I want to find the pressure at which Hf2SiGeO8 (I-4) has a band gap of 7.58 eV, within 0.01 eV. For this, I run PBE0@PBE calculations in GPAW 26.7.0. Before these calculations, I had relaxed the crystal structures with PBEsol. The set of settings I can compute is fixed to 0, 3, 6 and 12 GPa, and no other setting can be checked.

I begin with a run at 0 GPa and obtain 7.32 eV. The first run, at the extreme end of the available settings, gave a result that was too low, so only the settings on one side of it remain. I continue with 3 GPa, which gives 7.39 eV. I estimate the target at about 11.1 GPa with a straight line through the previous two runs. Running at 12 GPa, the nearest setting, I obtain 7.57 eV. This is within the tolerance, so I stop here.